At which biaxial strain in the (10-10) plane does Al2GaInO6 (R3) have a density of 5.62 g/cm³? A deviation of up to 0.01 g/cm³ is accepted. The search uses PBE calculations run in VASP. No runs can be made at settings other than -3, -2, -1 and 0 %.

A first run at 0 % gives 5.48 g/cm³.

Status: the value is too low. Known relation: stretching a crystal usually lowers its density. Next setting: -1 %. Result: 5.55 g/cm³.

By a straight line through the last two points, the target lies near -2.0 %. -2 % is the nearest setting available. It yields 5.62 g/cm³.

This value is within the tolerance around the target of 5.62 g/cm³. The search is complete after three runs.